Search over biaxial strain in the (0001) plane for a target mean nearest-neighbour distance of NbN (NiAs type)

At which biaxial strain in the (0001) plane does the mean nearest-neighbour distance of NbN (NiAs type) reach 2.221 Å, within 0.001 Å? Calculations with PBE in Quantum ESPRESSO are used to find it. The available settings are -0.8, 0, +0.8 and +1.6 %, and runs at any other setting are not possible.

At 0 %, the result is 2.214 Å.

Value too low. The correction follows from the fact that stretching a crystal usually moves its atoms apart, so +0.8 % is run next and gives 2.221 Å. That meets the target of 2.221 Å. Search complete.